## Matching a required phonon-limited resistivity at 300 K within a set of crystals that contain tantalum

Calculations with r2SCAN in the unnamed plane-wave code were run one candidate at a time to find which of 8 crystals that contain tantalum gives a phonon-limited resistivity at 300 K of 75.87 μΩ cm within 2.00 μΩ cm.

The Fermi velocity of each candidate was already known from earlier calculations and is listed below.

| candidate | structure | mean Fermi velocity (×10⁵ m/s) |
|---|---|---|
| TaW2 | CdI2 type | 7.386 |
| ZrTaGe2 | P4/mmm | 4.896 |
| TaWC | R3m | 5.363 |
| TiTaW2 | P4mm | 4.267 |
| TaMoAsC | P3m1 | 3.018 |
| TaWMo2 | F-43m | 7.588 |
| TaVC | P3m1 | 2.958 |
| HfTaN2 | P-6m2 | 4.981 |

Among crystals that contain tantalum, earlier data showed Fermi velocity and phonon-limited resistivity at 300 K mostly moving in opposite directions: a higher Fermi velocity usually meant a lower phonon-limited resistivity at 300 K. Candidates were picked accordingly. The search started with TaWC, which gave 20.97 μΩ cm. The value was below the target. TaMoAsC followed, with a lower Fermi velocity of 3.018 ×10⁵ m/s, and yielded 75.82 μΩ cm. The result met the target of 75.87 μΩ cm within the tolerance, so this was the crystal being sought.